Tuning the volume per atom of Al2B2SbN3 (P3m1) through the pressure

This section asks which pressure gives Al2B2SbN3 (P3m1) a volume per atom of 10.77 Å³, within 0.05 Å³. Each run is a PBEsol calculation in VASP. We can run calculations at 0, 5, 10, 15 and 20 GPa, and at no other settings.

The first run, at 0 GPa, gives 11.08 Å³. So far the value is too high. Since pressure lowers the volume per atom, the next run moves to the side that this points to, with 5 GPa, and gives 10.76 Å³. This meets the tolerance, and the search ends here, having taken two runs in total. Interpolated between the runs, the exact target of 10.77 Å³ falls at approximately 4.84 GPa.